**A target linear thermal expansion coefficient at 300 K sought within crystals of space group R-3m**

The aim is to identify, among 14 crystals of space group R-3m, one whose linear thermal expansion coefficient at 300 K equals 16.8 ×10⁻⁶/K within 0.6 ×10⁻⁶/K. Each candidate is calculated separately in Quantum ESPRESSO using PBEsol. Previous calculations give the following values of the shear modulus for the candidates.

| candidate | shear modulus (GPa) |
|---|---|
| YHf2B6 | 225.34 |
| Al2AsP | 49.13 |
| Ca2PBr | 23.68 |
| Zr2AlB6 | 193.02 |
| InTlS2 | 25.37 |
| NaYO2 | 55.91 |
| YTlS2 | 29.49 |
| CaSi2 | 48.16 |
| Sr2IN | 28.02 |
| NaHF2 | 10.74 |
| Ta2VB6 | 222.98 |
| BaZn | 17.08 |
| NaInSe2 | 25.37 |
| LiYSe2 | 28.27 |

For crystals of space group R-3m, previous results show a tendency for the linear thermal expansion coefficient at 300 K to be smaller where the shear modulus is higher. This is used to guide the search.

Calculated first, NaInSe2 gives a linear thermal expansion coefficient at 300 K of 20.2 ×10⁻⁶/K. With the value too high, NaYO2 is chosen next for its higher shear modulus of 55.91 GPa. The calculation returns 14.6 ×10⁻⁶/K. From the last two results, a linear estimate suggests a shear modulus of about 43.91 GPa. The nearest candidate still available is CaSi2, with a shear modulus of 48.16 GPa. It returns 9.1 ×10⁻⁶/K. The calculation for CaSi2 does not follow the rule of thumb, as the result moves away from the target. Other factors besides the shear modulus therefore play a part, and further candidates are examined. With the value too low, Sr2IN is chosen next for its lower shear modulus of 28.02 GPa. The calculation returns 16.8 ×10⁻⁶/K. Sr2IN meets the target, with 16.8 ×10⁻⁶/K, after four runs.